Goal: a lattice parameter a of 3.64 Å for AlBSbP (P3m1), within 0.01 Å, by adjusting the pressure. Calculations: PBEsol, VASP. The only settings available for runs are 0, 3, 6, 9 and 12 GPa.

First run: 0 GPa, result 3.75 Å. The result so far is too high. Since pressure usually shortens the lattice parameters, I moved to 6 GPa, which gives 3.68 Å. By a straight line through the two latest results the target lies at about 9.4 GPa. At 9 GPa, the closest available, I get 3.64 Å. That is within the tolerance, so the search ends here.

Here are all the runs described above, in the order I made them.

```
pressure (GPa),a (Å)
0,3.75
6,3.68
9,3.64
```